Selecting crystals that contain silicon by Debye temperature

This entry searches 8 crystals that contain silicon for a Debye temperature of 399.74 K within 10.00 K. Each candidate is calculated in turn with PBEsol in the unnamed plane-wave code. For each candidate, the volume per atom is known from earlier calculations:

```
candidate   structure  volume per atom (Å³)
VMo2SiC4         P3m1                  11.6
ThRu2Si2       I4/mmm                  16.9
TiNbSi3Ge          C2                  14.5
PdPtSiGe       Pmn2_1                  15.4
Mg2SiGeN4         I-4                  11.2
SiGe3           P-4m2                  22.0
La2InSi          Amm2                  28.2
BeCdSi2As4        I-4                  21.1
```

Earlier results for crystals that contain silicon show that those with a larger volume per atom mostly have a lower Debye temperature. This trend guides the choice of candidates, and it applies only to crystals that contain silicon.

A first calculation for VMo2SiC4 yields 482.68 K. Above target, so a larger volume per atom is needed. TiNbSi3Ge, at 14.5 Å³, gives 632.28 K. With TiNbSi3Ge, the result moved the wrong way despite its volume per atom. Other factors play a part, and the search goes on. The next candidate, SiGe3, has a larger volume per atom of 22.0 Å³ and gives 397.69 K. With this result the crystal meets the target of 399.74 K, after three runs in all.